Calculations with PBEsol in the unnamed plane-wave code are used to determine the biaxial strain in the (0001) plane at which the maximum zone-centre phonon frequency without LO shift of Ba2N (R-3m) equals 301.8 cm⁻¹, within 0.9 cm⁻¹. Only a limited set of settings is available for the calculations, namely 0, +1, +2 and +3 %.

At 0 %, the calculation yields 319.6 cm⁻¹.

The value from the first run, made at a limiting setting, is too high. The search is thus confined to one side, and +2 % is tried next, giving 308.4 cm⁻¹.

A straight-line estimate from the last two runs gives approximately +3.2 %. The nearest possible setting, +3 %, is taken, and a value of 302.4 cm⁻¹ results.

The target of 301.8 cm⁻¹ is thus met within the tolerance, and the search is complete after three runs.

A summary of all runs is given in the following table, arranged in the order in which they were made.

| strain (%) | max. phonon at Γ, no LO shift (cm⁻¹) |
|---|---|
| 0 | 319.6 |
| 2 | 308.4 |
| 3 | 302.4 |